Target for this series: a density of 7.597 g/cm³ for V3Sn (P6_3/mmc), within 0.020 g/cm³, by adjusting the pressure. Calculations are done with PBEsol in Quantum ESPRESSO 7.5. Calculations could be carried out only at the following settings: 0, 2, 4 and 8 GPa.

At 0 GPa, the result was 7.512 g/cm³. The present result is too low, and because pressure raises the density, the appropriate side of the range is clear. The next run, at 2 GPa, returned 7.607 g/cm³. The result agrees with the target of 7.597 g/cm³ within the tolerance, so no further runs are needed. The search took two runs. Interpolating between the runs, exactly 7.597 g/cm³ would be reached at about 1.79 GPa.